**Searching among crystals of space group C2/m that contain nitrogen for a chosen minimum direct gap**

We seek a crystal with a minimum direct gap of 1.319 eV, within 0.030 eV, among 9 crystals of space group C2/m that contain nitrogen. Each candidate is calculated in turn with PBEsol, using Quantum ESPRESSO.

Earlier calculations give the mean nearest-neighbour distance of each candidate. The values are listed below.

| candidate | mean nearest-neighbour distance (Å) |
|---|---|
| LiN3 | 1.426 |
| Sc2Al2InN5 | 2.110 |
| Y2ScInN4 | 2.329 |
| Sc4InN5 | 2.208 |
| Y2ScGaN4 | 2.221 |
| Sc6AlInN8 | 2.167 |
| Y2ScAlN4 | 2.241 |
| YSc2InN4 | 2.269 |
| YScAl2N4 | 2.108 |

Among crystals of space group C2/m that contain nitrogen, a larger mean nearest-neighbour distance mostly goes with a smaller value of the minimum direct gap, according to earlier results. The search uses this relation. The calculation begins with Y2ScGaN4 and yields 1.277 eV. The value falls short of the target, so the search moves to a smaller mean nearest-neighbour distance. The next candidate, Sc4InN5, has 2.208 Å. It yields 1.303 eV. With this result the sought crystal is found. The search is complete.